Question: at which biaxial strain in the (001) plane does the mean nearest-neighbour distance of GaInP2 (P-4m2) reach 2.4286 Å, within 0.0020 Å? Calculations with AM05 in VASP answer it. Runs are available only at -2, -1, 0, +1 and +2 %.

First run: 0 %, giving 2.4200 Å.

The value so far is too low. Since stretching a crystal usually moves its atoms apart, the next setting is +1 %. It gives 2.4291 Å.

That is close enough to 2.4286 Å. Search done after two runs.